### A search among films with (010) faces for a chosen electron affinity

Goal: an electron affinity of 3.82 eV, to within 0.10 eV. The candidates are 13 films with (010) faces. HSE06@PBE calculations in GPAW are run for one at a time. All structures come from an earlier relaxation with r2SCAN. Below is the band gap of each candidate, taken from earlier calculations.

| candidate | crystal structure | film | band gap (eV) |
|---|---|---|---|
| Al4AsP3(010) | Cm | 5.9 Å | 1.1 |
| KClO3(010) | P2_1/m | 5.6 Å | 7.0 |
| AlIn2P3(010) | Cc | 7.0 Å | 2.2 |
| SiGe3(010) | Imm2 | 19.6 Å, H-capped | 0.9 |
| LaLuO3(010) | P2_1/m | 5.6 Å | 3.9 |
| Ga4InP5(010) | Cm | 5.8 Å | 1.1 |
| AlGaInP3(010) | Cm | 3.9 Å | 2.8 |
| HgP4(010) | P2_1/c | 7.8 Å | 1.0 |
| AlGa2As3(010) | Imm2 | 18.1 Å | 1.5 |
| Ge2TeSe(010) | Cm | 10.1 Å | 1.2 |
| AlGa3As3P(010) | Cm | 4.0 Å | 2.4 |
| Tl3AsSe2S(010) | Cm | 14.4 Å | 1.6 |
| In4AsP3(010) | Cm | 4.2 Å | 2.6 |

For films with (010) faces, earlier results help. When the band gap is larger, the electron affinity is mostly smaller. The choice follows this trend. First up: Tl3AsSe2S(010), with an electron affinity of 3.42 eV. Below target, so the search turns to a smaller band gap. HgP4(010) has 1.0 eV and gives 4.19 eV. Draw a straight line through the last two results. It reaches the target near a band gap of 1.3 eV. The closest remaining candidate is Ge2TeSe(010) (1.2 eV), which gives 3.96 eV. Above target, so the search turns to a larger band gap. AlGa2As3(010) has 1.5 eV and gives 3.94 eV. After four runs, no match has turned up. The guiding rule, together with these results, places the wanted band gap between 1.5 eV and 1.6 eV. No candidate left to try lies inside that window. Of all the crystals computed, AlGa2As3(010) came nearest, with 3.94 eV.